Aim of this series: pick out, from 10 crystals of space group Imm2, a crystal with a density of 5.01 g/cm³ within 0.08 g/cm³, calculating one candidate at a time with revPBE+D3 in SIESTA.

The table gives the known mean atomic mass of every candidate.

```
candidate    mean atomic mass (u)
ZnCd2Hg2S5                     85
Mg2Zn3Te4Se                    83
Cd3SeS2                        80
In3Sb2P                       103
Zn3Hg2Te4Se                   119
Zn3Cd2Te4Se                   101
AlB3N4                         14
Cd3HgTe3S                     119
Zn3Be2Te4Se                    80
Hg3SeS2                       124
```

Earlier results for crystals of space group Imm2 showed that those with a higher mean atomic mass mostly had a higher density. This guided the choice of candidates. The first crystal calculated was Hg3SeS2, with a result of 7.61 g/cm³. Result too high. Moved to a lower mean atomic mass with Cd3SeS2 (80 u): 5.05 g/cm³. Its result lay within the tolerance, so this was the crystal looked for. The search ended after two runs.